To locate the biaxial strain in the (0001) plane giving an in-plane stress of −18.22 GPa (within 2.00 GPa) for TaVN2 (P-6m2), a series of r2SCAN calculations was run in VASP. The grid of settings comprised -2, -1, +1 and +2 % only.

The first run, at −1 %, gave −8.08 GPa. The value obtained so far was too high. Since more stretching needs more tensile stress, the next run used −2 %, which gave −17.03 GPa. With this result inside the tolerance, the search ended.